One candidate at a time, the ionisation energy of 11 films with (100) faces is calculated with PW91 in SIESTA until one comes to 5.8 eV, within 0.1 eV. The crystal structures had been relaxed beforehand with PBE.

Previously calculated band gap for each candidate:

| candidate | crystal structure | film | band gap (eV) |
|---|---|---|---|
| HfGeO4(100) | Cmmm | 6.6 Å | 1.462 |
| KAlF4(100) | I-4m2 | 18.3 Å | 6.101 |
| GaCuS2(100) | Pmn2_1 | 7.5 Å | 1.384 |
| LaAlO3(100) | I4/mcm | 5.4 Å | 3.722 |
| GaTlTeSe(100) | P4/mbm | 8.5 Å | 0.808 |
| SiGe2(100) | Pmn2_1 | 4.0 Å, H-capped | 2.154 |
| Si2PbC3(100) | Imm2 | 9.8 Å | 0.146 |
| Ga2O3(100) | C2/m | 12.1 Å | 1.881 |
| Mg2SiSnN4(100) | I-4 | 4.7 Å | 0.728 |
| BaLi2Si(100) | Pmmn | 9.3 Å | 0.417 |
| CaMg2Sn2S5(100) | I4/mmm | 4.0 Å | 2.189 |

The choice follows a trend seen in earlier results for films with (100) faces: where the band gap is larger, the ionisation energy is mostly higher.

Run 1 is BaLi2Si(100). Its ionisation energy is 2.4 eV. To bring the value up, LaAlO3(100) is taken next, with a larger band gap of 3.722 eV. It gives 5.6 eV. Since the value is below the target, a candidate with a larger band gap follows: KAlF4(100), at 6.101 eV. Result: 8.8 eV. After three runs, no match was found. The results so far and the rule that guided the search place the wanted band gap between 3.722 eV and 6.101 eV, and no untried candidate falls in that range. The closest result was that of LaAlO3(100), at 5.6 eV.